The task is to find a pressure for ThBi2 (P4/nmm). At that pressure, the maximum zone-centre phonon frequency without LO shift should be 110.1 cm⁻¹, within 0.7 cm⁻¹. Calculations with r2SCAN in the unnamed plane-wave code answer this. The settings at which a calculation may be performed are restricted to 0, 1, 2 and 4 GPa.

The first result is 113.7 cm⁻¹. It comes from the run at 1 GPa. The value is above the target. The direction is not yet known. A second run at 0 GPa gives 110.0 cm⁻¹. The value is close enough to the target. No further runs are needed.